Searching among crystals that contain strontium for a given volume per atom

The task is to find which of 9 crystals that contain strontium has a volume per atom of 41.6 Å³, within 0.5 Å³. The volume per atom is calculated with PBEsol in Quantum ESPRESSO, one candidate at a time. Before any calculation, we have the mean atomic mass of each candidate, as listed below.

| candidate | mean atomic mass (u) |
|---|---|
| SrSnO3 (cubic perovskite) | 51 |
| SrSe (CsCl type) | 83 |
| SrCaZr2O6 (Fm-3m) | 41 |
| SrTiSeO2 (Pmm2) | 49 |
| SrTiO3 (cubic perovskite) | 37 |
| SrCaAu4O8 (I-4) | 75 |
| Sr2HfTaO6 (I4/m) | 63 |
| SrLa (WC type) | 113 |
| SrAg2As2 (P4/nmm) | 91 |

Earlier results for crystals that contain strontium show that those with a higher mean atomic mass mostly have a larger volume per atom. This guides the choice of the next candidate.

1. The first candidate is SrSnO3, whose volume per atom comes out as 13.4 Å³.
2. To bring the value up, we move to a higher mean atomic mass and take SrLa, at 113 u. The calculation gives 41.4 Å³.

Its result lies within the tolerance of the target, so this is the crystal sought, found after two runs.